Which of the crystals of four elements has the wanted elastic constant C33

Task: pick out, from 11 crystals of four elements, one with an elastic constant C33 of 263.9 GPa (within 8.0 GPa). The elastic constant C33 comes from PET-OMat-S runs in UPET, one crystal per run.

We start from known values. Earlier calculations give the volume per atom listed here for each candidate.

| candidate | structure | volume per atom (Å³) |
|---|---|---|
| NbNiRuSi2 | I-4m2 | 14.1 |
| CoNi2W2Si4 | P3m1 | 14.2 |
| ScVPb2O6 | P4/mmm | 13.0 |
| CoNi2RuSi8 | P4mm | 13.6 |
| Al3Ga3Sb5P | P3m1 | 28.6 |
| Ga6BSb4As3 | R3m | 25.6 |
| CrFeIr4Ge2 | R-3m | 14.4 |
| ScZnAsSe | R3m | 26.4 |
| ZrCrSiC | R3m | 13.6 |
| NaLiAg2Se2 | P4mm | 20.9 |
| CoNiCuMo | I-4m2 | 12.0 |

For crystals of four elements, earlier results link volume per atom and elastic constant C33. Where the volume per atom is larger, the elastic constant C33 is mostly lower. That steers the search.

1. The first candidate is ZrCrSiC. Its elastic constant C33 comes out at 250.1 GPa.
2. The result is below the target. We move to ScVPb2O6, with a smaller volume per atom of 13.0 Å³. Its result is 260.8 GPa.

This is the crystal we were looking for.